## Screening films with (11-20) faces for a chosen ionisation energy

The question is which of 8 films with (11-20) faces has an ionisation energy of 4.6 eV within 0.1 eV. To answer it, we calculate the ionisation energy with WC in GPAW, taking the candidates one by one. The crystal structures used here had been relaxed beforehand with PBEsol. Each candidate's band gap is already available from earlier calculations, and the table below sets these values out.

```
candidate,crystal structure,film,band gap (eV)
GaBSbAs(11-20),R3m,7.7 Å,0.558
In3SbPN(11-20),P3m1,8.1 Å,0.216
LiGaO2(11-20),R-3m,8.7 Å,2.632
LiCuBrCl(11-20),P3m1,9.7 Å,1.901
Mg3HgTe2S2(11-20),P3m1,10.8 Å,1.514
Hg2SeS(11-20),P3m1,8.5 Å,0.881
AlGaO3(11-20),R3c,7.3 Å,2.274
ZnSe(11-20),wurtzite,4.0 Å,3.021
```

Since earlier results for films with (11-20) faces mostly pair a larger band gap with a higher ionisation energy, we can use the band gap to steer the search among these candidates.

For the first candidate, Hg2SeS(11-20), the ionisation energy comes to 5.6 eV.

This is too high, so a crystal with a smaller band gap is chosen next: In3SbPN(11-20), with a band gap of 0.216 eV. It gives 4.5 eV.

The result lies close enough to the target of 4.6 eV, and this crystal is therefore the one sought.